## Tuning the strain normal to the plane of TiTa2VC4 (P2/m) by biaxial strain in the (010) plane

The biaxial strain in the (010) plane is sought at which the strain normal to the plane of TiTa2VC4 (P2/m) comes to 0.66 %, within 0.10 %. The strain normal to the plane is calculated with PET-OMAD-S in UPET 0.3.1. Runs can be made only at -2, -1, +1 and +2 %.

Starting at -2 %: 1.45 %.

The value so far is too high. Since a crystal that is stretched in a plane usually gets thinner across it, the next setting is +1 %, on the side this indicates. It gives -0.67 %.

The last two runs, joined by a straight line, put the target near -0.9 %. Run at -1 %, the closest available: 0.73 %.

The target is 0.66 %, and this result is within the tolerance. Total: three runs.